Which pressure puts the volume per atom of SiGeSn2Se8 (P-1) where we want it

The question is at which pressure the volume per atom of SiGeSn2Se8 (P-1) reaches 24.3 Å³, within 0.1 Å³. I answered it with PET-OMAD-S calculations in UPET. The settings available are 0, 1, 2 and 4 GPa. No other values can be run.

The first run, at 2 GPa, gives 23.3 Å³. The value so far is too low. Since pressure lowers the volume per atom, the next setting to try is 1 GPa, and that gives 23.7 Å³.

From the last two results, a straight line hits the target at roughly −0.5 GPa. The nearest setting, 0 GPa, gives 24.3 Å³. That is within the tolerance, so the search stops here.